## Biaxial strain in the (0001) plane needed for a given mean nearest-neighbour distance in NaTaN2 (R-3m)

This search looks for the biaxial strain in the (0001) plane at which the mean nearest-neighbour distance of NaTaN2 (R-3m) comes to 2.2306 Å, to within 0.0030 Å. r2SCAN calculations, run in VASP. The grid of settings is fixed at 0, +1.5, +3 and +4.5 %, so every run has to use one of these.

Starting at +3 %: 2.2370 Å. As stretching a crystal usually moves its atoms apart, a value that is too high calls for a step toward 0 %. That run gives 2.2046 Å. Target bracketed by 0 % and +3 %. At +1.5 %, in between, the result is 2.2206 Å. The search ends without a match. The target of 2.2306 Å falls between the results for +1.5 % and +3 %, two neighbouring settings, and both miss the tolerance. +3 % comes closest, with 2.2370 Å. Linear interpolation puts the target near +2.4 %.